The search covers 13 crystals that contain tin, looking for a longitudinal speed of sound of 2.9 km/s within 0.3 km/s, and each candidate is calculated individually with PET-OMAD-S in UPET. From earlier calculations, the mean nearest-neighbour distance of each candidate is already known:

| candidate | structure | mean nearest-neighbour distance (Å) |
|---|---|---|
| SnC | rock salt | 2.371 |
| Sn4Sb3As | Pm-3m | 3.001 |
| ZnHgSnSe4 | I-4 | 2.495 |
| LiMgSn | P6_3/mmc | 2.923 |
| BeSnAs2 | I-42d | 2.348 |
| SnPb3Te3Se | P4/mmm | 3.104 |
| Zn2SiSnSb4 | I-4 | 2.631 |
| RbSnI3 | cubic perovskite | 3.308 |
| Si7SnC8 | R3m | 1.898 |
| Mg2Cu2SnSb | P-4m2 | 2.661 |
| Li7Sn2 | Cmmm | 2.715 |
| Si4GeSn2C | Cm | 2.202 |
| Si3SnC4 | P-43m | 1.939 |

Since earlier results for crystals that contain tin show that a larger mean nearest-neighbour distance mostly comes with a lower longitudinal speed of sound, that relation is used to decide which candidate to try.

Li7Sn2 was calculated first and gives a longitudinal speed of sound of 4.3 km/s.

The result is too high, so a crystal whose mean nearest-neighbour distance is larger comes next. That is Sn4Sb3As (3.001 Å), which gives 3.6 km/s.

A straight line through the last two results puts the target at a mean nearest-neighbour distance of about 3.287 Å. Of the remaining candidates, RbSnI3 comes closest at 3.308 Å, and it gives 2.3 km/s.

From a straight line through the last two points, the target should lie at a mean nearest-neighbour distance of around 3.166 Å. SnPb3Te3Se, at 3.104 Å, is the closest of those left and gives 2.9 km/s.

This crystal fits the requirement, so no further candidates need to be checked.